Finding the biaxial strain in its plane that gives Bi2Sb4Te9 (single layer) a chosen mean nearest-neighbour distance

I wanted to know at which biaxial strain in its plane the mean nearest-neighbour distance of Bi2Sb4Te9 (single layer) reaches 3.0706 Å, within 0.0020 Å. I answered this with calculations using PBE in VASP. Calculations are possible at -2, -1, 0, +1 and +2 % only, and at no other setting.

The first run, at 0 %, gives 3.0538 Å. The current value is too low. From physics, stretching a crystal usually moves its atoms apart. The next setting is therefore +2 %, and there the value is 3.0717 Å. This is within the tolerance, so I ended the search here.